The aim here is to find the share of In replaced by Ga at which the longitudinal speed of sound of In4SbP3 (P-43m) reaches 4.65 km/s, within 0.03 km/s. This is done with calculations using MACE-MPA-0 in MACE. Only a fixed set of settings is available for the runs, namely 0, 25, 50 and 75 %.

The first run, at 0 %, gives 4.30 km/s. Since the first result was too low and it came from the setting at the very end of the range, the search had to move in the only direction left. This led to 50 %, which gave 4.64 km/s. With this value inside the tolerance, the search is finished.